The goal is a crystal with an effective electron mass of 0.202 mₑ. A deviation of up to 0.050 mₑ is accepted. There are 11 crystals that contain sulfur to choose from. We calculate them one by one with PBEsol in VASP. The following table lists the minimum direct gap of the candidates. All values come from earlier calculations.

```
candidate      structure  minimum direct gap (eV)
Mg3Hg2S5           I-4m2                    0.989
Sc4ZnAs4S            R3m                    1.110
BaPbC2S2N2Cl2         Pm                    2.927
La2CdS4           spinel                    1.012
NaIrS2             P-3m1                    1.185
Zn10TeSe8S            Cm                    0.902
Zn2Cd2Te2SeS        Amm2                    0.452
Sn2SO3              R-3m                    1.844
Li2SeC2SN2            Pm                    4.083
Zn4Te2SeS             Pm                    0.340
TiAg4Se2S2       P-42_1m                    1.532
```

Earlier results for crystals that contain sulfur show that those with a larger minimum direct gap mostly have a larger effective electron mass. This guides the choice of candidate.

First comes Zn2Cd2Te2SeS. Its result is 0.073 mₑ.

This lies below the target. We therefore try Zn10TeSe8S, whose minimum direct gap is larger, at 0.902 eV. Its result is 0.096 mₑ.

The last two results suggest, on a straight line, a minimum direct gap of about 2.976 eV. So BaPbC2S2N2Cl2 comes next, with 2.927 eV. It gives 0.796 mₑ.

The last two results define a straight line. It meets the target at a minimum direct gap of about 1.209 eV. NaIrS2, at 1.185 eV, is nearest among those left. It yields 0.369 mₑ.

The value exceeds the target. A smaller minimum direct gap is called for. Mg3Hg2S5 has 0.989 eV and gives 0.179 mₑ.

The crystal matches the target within the tolerance. The search ends.